## The Fermi velocity of VB2 (P6/mmm) as a function of pressure

We search for the pressure that brings the Fermi velocity of VB2 (P6/mmm) to 5.21 ×10⁵ m/s, with a tolerance of 0.01 ×10⁵ m/s. Each run uses r2SCAN in the unnamed plane-wave code. The choice of settings is limited to 0, 5, 10 and 15 GPa.

At 0 GPa, the first calculation yields 5.11 ×10⁵ m/s. The first result, taken at an end of the range, was too low. This leaves only one direction open. Running with 10 GPa gives 5.31 ×10⁵ m/s. A straight line through the last two runs reaches the target at about 5.0 GPa. The nearest available setting is 5 GPa, which gives 5.21 ×10⁵ m/s. The value is close enough to the target, so the search ends after three runs.